**Finding the pressure that gives AlAs (zinc blende) a chosen Poisson's ratio**

Task: find the pressure that gives AlAs (zinc blende) a Poisson's ratio of 0.2680, within 0.0010. The answer comes from PBEsol calculations done in Quantum ESPRESSO 7.5. A run can be set up at 0, 0.5, 1, 1.5 and 2 GPa, but not at any other setting.

Starting at 1 GPa, the calculation gives 0.2790.

The result is too high, but a single run does not show the direction. The next run, at 2 GPa, gives 0.2887.

By a linear estimate from the last two runs, the target lies at about -0.13 GPa. The next run uses the nearest setting, 0 GPa, and gives 0.2685.

This is within the tolerance, and the search ends after three runs.